Which of 13 crystals of space group Cm has an estimated Vickers hardness of 4.78 GPa, within 0.09 GPa? Candidates are calculated one at a time with GFN1-xTB in tblite.

From earlier calculations, the candidates have the following values of volume per atom:

```
candidate    volume per atom (Å³)
Si3Ge5Sn4                    26.1
Ga2AsP                       23.2
AlGa4As3P2                   22.9
AlGa2In3P6                   23.9
Al3Ga2InP6                   22.4
In5As4P                      27.8
Al5Ga3As7P                   22.4
Al5As2P3                     21.4
AlGa3SbAs2P                  24.1
Al2AsP                       21.5
Si7Ge4Sn3                    24.5
Al2GaIn2P5                   23.3
In2AsP                       27.3
```

Within crystals of space group Cm, candidates with a larger volume per atom have mostly shown a lower estimated Vickers hardness in earlier results, which directs the selection.

1. Si3Ge5Sn4 comes first and gives 3.87 GPa.
2. Too low. A candidate with a smaller volume per atom is next, AlGa3SbAs2P (24.1 Å³), which gives 4.06 GPa.
3. Since the value is too low, the next candidate is Al3Ga2InP6, whose volume per atom is smaller (22.4 Å³). Result: 5.39 GPa.
4. The last two results give a linear estimate of about 23.2 Å³ for the volume per atom, so Ga2AsP, at 23.2 Å³, is next. It gives 4.99 GPa.
5. Linear estimate: volume per atom of about 23.6 Å³. Nearest remaining candidate: AlGa2In3P6 (23.9 Å³), giving 4.80 GPa.

This crystal is the one sought, and the search ends.